Among 11 crystals of three elements, the search looks for a band gap of 0.8 eV, within 0.1 eV. Each candidate receives its own calculation with r2SCAN in GPAW. The crystal structures come from an earlier relaxation with a different method, PBE.

The following table lists the mean atomic mass of each candidate, which is already known.

```
candidate  structure  mean atomic mass (u)
CdZnS2          P3m1                  60.5
CaZrS3           R32                  45.5
AlInAs2          R3m                  72.9
Al3AsP2         P3m1                  36.3
Ga3AsP2         P3m1                  57.7
TiSnS4          Imma                  49.1
In3AsP2         P3m1                  80.2
ZrHfSi4         F222                  63.7
RuPb2O4       I4/mmm                  82.8
NaBiS2        P4/mmm                  74.0
Ga3AlAs4       P-43m                  67.0
```

In earlier results for crystals of three elements, the band gap is mostly smaller when the mean atomic mass is higher. The candidates are chosen with this in mind.

In3AsP2 comes first and gives 0.4 eV.

Too low. A candidate with a lower mean atomic mass follows, namely AlInAs2 at 72.9 u, and yields 0.8 eV.

The search ends here, after two runs, with this crystal as the answer.